The target is an effective hole mass of 0.622 mₑ, within 0.070 mₑ. There are 10 crystals that contain silicon to choose from. Candidates are calculated one by one, using r2SCAN in VASP. For each candidate, the minimum direct gap has already been calculated. The values are collected below.

| candidate | structure | minimum direct gap (eV) |
|---|---|---|
| Hf2SiSnO8 | Cmm2 | 3.66 |
| Si3GeO8 | C2/m | 4.82 |
| ZrHf2SiO8 | I-4m2 | 4.78 |
| Si2N2O | Cmc2_1 | 5.63 |
| Si15Ge | Amm2 | 0.89 |
| TiSiO4 | Pmn2_1 | 2.03 |
| Zr3Si3N8 | P31c | 2.60 |
| TiSi3O8 | C2/m | 2.21 |
| Si4PbC5 | Cm | 1.40 |
| Si7GeC8 | Pm | 2.53 |

The choice is guided by earlier results. In crystals that contain silicon, the minimum direct gap and the effective hole mass mostly rise together. A larger minimum direct gap points to a larger effective hole mass.

1. Start with TiSiO4. The calculation gives 1.683 mₑ.
2. This lies above the target. A smaller minimum direct gap should help. Si15Ge is taken next, with a minimum direct gap of 0.89 eV. The result is 0.213 mₑ.
3. Use a straight line through the two latest results. It suggests a minimum direct gap of about 1.21 eV. The nearest candidate left is Si4PbC5, at 1.40 eV. It gives 0.609 mₑ.

That is close enough to 0.622 mₑ. So this crystal is the answer. It took three runs.